The search covers 11 crystals that contain tin. The goal is a bulk modulus of 44.91 GPa within 2.00 GPa, calculated for each candidate in turn with LDA in CP2K.

The table below lists the formation energy of each candidate, taken from earlier calculations.

| candidate | structure | formation energy (eV/atom) |
|---|---|---|
| Ca6SnBiN2 | Fm-3m | −1.12 |
| TiSnSe2S2 | C2/m | −0.80 |
| Si3Sn2C | P3m1 | 0.40 |
| Si6SnC | R3m | 0.28 |
| SnP | rock salt | −0.02 |
| SnPb3Te4 | Pm-3m | −0.33 |
| Ge2SnS3 | P3m1 | −0.38 |
| Sn3Se4S2 | Cm | −0.37 |
| ZnSnAsP | P3m1 | −0.13 |
| SnAs | rock salt | −0.06 |
| ZnSnTeSe | P4/mmm | −0.24 |

Past results for crystals that contain tin guide the search. In these crystals a higher formation energy mostly means a higher bulk modulus.

First you compute ZnSnAsP and get 66.48 GPa. The value is too high. Next is Ge2SnS3, whose formation energy of −0.38 eV/atom is lower, and the result is 54.19 GPa. Since the value exceeds the target, TiSnSe2S2 comes next, with a lower formation energy of −0.80 eV/atom. It gives 41.80 GPa. After three runs, the search stops. The results and the search rule put the formation energy of the wanted crystal between −0.80 eV/atom and −0.38 eV/atom. No untried candidate falls in this window, so the search returns no crystal. Of all results, TiSnSe2S2 comes closest, with 41.80 GPa.